**Screening of films with (0001) faces that contain nitrogen for a given ionisation energy**

Among 10 films with (0001) faces that contain nitrogen, one with an ionisation energy of 2.92 eV (tolerance 0.10 eV) is sought. Candidates are calculated one by one using PBEsol in Quantum ESPRESSO 7.5.

Earlier calculations give the following values of band gap for the candidates.

```
candidate	crystal structure	film	band gap (eV)
Ba9Sc2GaN9(0001)	–	8 Å, Sc at the surface	0.38
Sr3CrN3(0001)	P6_3/m	10.4 Å	0.24
Ge3N4(0001)	–	8 Å, N at the surface	0.76
Ge15As2N18(0001)	–	8 Å, As at the surface	0.93
Sr3AlN3(0001)	P6_3/m	5.3 Å	0.75
Ba9GaIn2N9(0001)	–	8 Å, In at the surface	0.61
Sr3GaN3(0001)	P6_3/m	10.7 Å	0.71
Si15P2N18(0001)	–	7 Å, P at the surface	1.48
Ba3GaN3(0001)	P6_3/m	14.2 Å	0.53
Ba9Al2GaN9(0001)	–	8 Å, Al at the surface	0.64
```

In earlier results for films with (0001) faces that contain nitrogen, band gaps and ionisation energies mostly moved in the same direction: a larger band gap, a higher ionisation energy. This trend guides the selection here.

1. The search begins with Si15P2N18(0001), for which the result is 5.84 eV.
2. Too high. Moving to a smaller band gap, Ge3N4(0001) (0.76 eV) is calculated and yields 6.01 eV.
3. Contrary to the guiding rule, Ge3N4(0001) is further from the target. Other factors besides band gap are involved, and the search goes on. Since the result is above target, Sr3CrN3(0001) is chosen for its smaller band gap of 0.24 eV. It gives 2.50 eV.
4. The last two results, joined by a straight line, point to a band gap of roughly 0.30 eV. Next: Ba9Sc2GaN9(0001) (0.38 eV), result 2.42 eV.
5. Ba9Sc2GaN9(0001) deviates from the expected trend: its value moved away from the target. Band gap alone does not determine the outcome. Continuing. Since the result is below target, Ba3GaN3(0001) is chosen for its larger band gap of 0.53 eV. It gives 2.89 eV.

That matches the target of 2.92 eV, so this crystal is the one sought. The search is complete after five runs.